### Adjustment of biaxial strain in the (0001) plane to meet a strain normal to the plane specification for GeBi4Te7 (P-3m1)

Target: a strain normal to the plane of -0.73 % for GeBi4Te7 (P-3m1), within 0.10 %. The setting varied is biaxial strain in the (0001) plane, and the strain normal to the plane is calculated with rev-vdW-DF2 using Quantum ESPRESSO 7.5. Runs are available only at -1, -0.5, +0.5 and +1 %.

Run 1 was made at +1 % and gave -1.22 %. So far the value is too low, and a crystal that is stretched in a plane usually gets thinner across it. On that basis +0.5 % is next. Outcome: -0.66 %. That is within tolerance of the target, so the search stops here. Between the runs, interpolation puts exactly -0.73 % at about +0.562 %.